### Search over biaxial strain in the (010) plane for a set mean nearest-neighbour distance of WMoSi2Ge2 (Cm)

Search for the biaxial strain in the (010) plane that brings the mean nearest-neighbour distance of WMoSi2Ge2 (Cm) to 2.6504 Å, within 0.0030 Å, using PET-OMAD-S calculations in UPET 0.3.1. The available settings are -1.2, 0, +1.2 and +2.4 %. No runs are possible between or beyond them.

First run at 0 %: 2.6198 Å. +1.2 % next, because the value is too low and stretching a crystal usually moves its atoms apart. Result: 2.6362 Å. The last two runs, joined by a straight line, meet the target at roughly +2.2 %. Using +2.4 %, the nearest available, gives 2.6498 Å. This is close enough to 2.6504 Å, so the search ends here, after three runs.